**Matching a desired electron affinity across films that contain zinc**

The question here is which of 10 films that contain zinc has an electron affinity of 3.5 eV, within 0.1 eV, with the electron affinity calculated for one candidate at a time at the PBE+D3 level in VASP 6.6.1. The crystal structures used here had previously been relaxed with PBEsol.

As a starting point, the band gap of every candidate is available from earlier calculations, and these values are given in the following table.

```
candidate          crystal structure    film  band gap (eV)
ZnSnTeC(11-20)                   R3m   7.6 Å          0.465
HgZnTe2(11-20)                   R3m   6.7 Å          1.109
MgZnO2(11-20)                   P3m1   9.8 Å          2.110
Zn2CdTe2Se(11-20)               P3m1   8.5 Å          1.651
ZnGeN2(11-20)                    R3m   9.5 Å          0.301
Zn3CdO4(11-20)                  P3m1   8.2 Å          0.999
MgZnHgTe3(11-20)                P3m1  11.2 Å          1.288
Zn2CdHgS4(010)                    Cm   5.9 Å          2.047
Zn2NCl(010)                   Pna2_1  10.9 Å          2.184
ZnS(10-10)                  wurtzite   9.8 Å          2.369
```

Since earlier results for films that contain zinc show that those with a larger band gap mostly have a smaller electron affinity, the band gap of each candidate offered a guide to where its electron affinity would lie.

The first candidate is HgZnTe2(11-20), whose electron affinity comes out as 3.9 eV.

The value lies above the target, which points to a candidate whose band gap is larger. For Zn2CdTe2Se(11-20), with 1.651 eV, the result is 3.7 eV.

Drawing a straight line through the two most recent results places the target at a band gap of roughly 2.193 eV, which leads to Zn2NCl(010) (2.184 eV) and a result of 4.0 eV.

With Zn2NCl(010) the search moves away from the target, which indicates that the band gap alone does not decide the outcome. As the result exceeds the target, the search turns to a crystal with a larger band gap, namely ZnS(10-10) (2.369 eV), and obtains 3.6 eV.

This value matches the target of 3.5 eV within the tolerance, so this crystal is the one sought.